A crystal with the wanted density among crystals that contain aluminium

Goal: among 9 crystals that contain aluminium, find one with a density of 4.74 g/cm³ (tolerance 0.30 g/cm³). Each candidate is calculated separately in Quantum ESPRESSO 7.5 at the PBEsol level. For each candidate the table gives the mean atomic mass, which is known beforehand.

| candidate | structure | mean atomic mass (u) |
|---|---|---|
| AlIn3P4 | Pm | 61.92 |
| Al2NiCuPt | P3m1 | 74.26 |
| LiZnAl | P4mm | 33.10 |
| Al2GaSb3 | P3m1 | 81.49 |
| Ta3Al | P6_3/mmc | 142.46 |
| AlAgPtRu2 | I4mm | 106.41 |
| Al3Ga3SbN5 | Cm | 40.16 |
| MnAl3 | Cu3Au type | 33.97 |
| Al8Cu3Pt | C222 | 50.13 |

Guide for the choice: in earlier results for crystals that contain aluminium, mean atomic mass and density mostly rise together.

Run 1 is AlAgPtRu2. Result: 12.34 g/cm³. Since the value is too high, a crystal with a lower mean atomic mass is chosen next. This is MnAl3, with 33.97 u, and it gives 4.06 g/cm³. Drawing a straight line through the two latest points gives a mean atomic mass of roughly 39.92 u. Al3Ga3SbN5, with 40.16 u, is nearest and yields 5.03 g/cm³. This crystal fits the target, and the search ends after three runs.